Matching a wanted ionisation energy within films that contain oxygen

Among 10 films that contain oxygen, find one with an ionisation energy of 7.480 eV (tolerance 0.100 eV). Calculations: revPBE in Quantum ESPRESSO 7.5, one candidate per run. Geometries come from an earlier relaxation with PBEsol.

Earlier calculations give the band gap of each candidate:

| candidate | crystal structure | film | band gap (eV) |
|---|---|---|---|
| AlHO2(010) | Pnma | 7.1 Å | 4.04 |
| ZrTiPb2O6(010) | Amm2 | 16.0 Å | 2.55 |
| HfTiO4(001) | P-42_1m | 18.5 Å | 2.50 |
| HfO2(100) | P4_2/nmc | 7.1 Å | 3.89 |
| In2O3(0001) | R-3c | 9.7 Å | 1.59 |
| Ta2O5(010) | Pmmn | 19.5 Å | 1.03 |
| SiO2(100) | – | 10 Å, O at the surface | 4.74 |
| LaTaO4(001) | C2/m | 14.2 Å | 3.60 |
| ZnCdO2(010) | Pmc2_1 | 18.0 Å | 0.38 |
| Bi2SeO2(101) | I4/mmm | 11.1 Å | 1.44 |

The choice uses a trend from earlier results for films that contain oxygen: where the band gap is larger, the ionisation energy is mostly higher too. First candidate ZrTiPb2O6(010), result 5.310 eV. As the value fell short of the target, SiO2(100), whose band gap is larger at 4.74 eV, was calculated next and gave 8.449 eV. Joining the last two results by a straight line, the target falls at a band gap of about 4.06 eV. Next is AlHO2(010), at 4.04 eV: 6.363 eV. The search stops here with no candidate found. Both the data so far and the guiding rule point to a band gap between 4.04 eV and 4.74 eV. No untried crystal has one in that range. The closest after three runs was the value for SiO2(100), 8.449 eV.